Adjusting biaxial strain in the (001) plane to obtain a given volume per atom for BaTiO3 (Amm2)

The aim is to find, by calculation with PBEsol in VASP, the biaxial strain in the (001) plane for which the volume per atom of BaTiO3 (Amm2) equals 12.261 Å³ within 0.020 Å³. Calculations are available at -2.4, -1.6, -0.8 and 0 % and at no other settings.

The search opens with a run at 0 %, which gives 12.683 Å³. With the current result too high, the next step follows from the fact that stretching a crystal usually gives it more volume. That step is -0.8 %, and its value is 12.537 Å³. According to a straight line through the two most recent results, the target lies at about -2.31 %. Since the nearest setting available is -2.4 %, the next run is made there and gives 12.254 Å³. This lies within the tolerance of the target, and the search ends after three runs.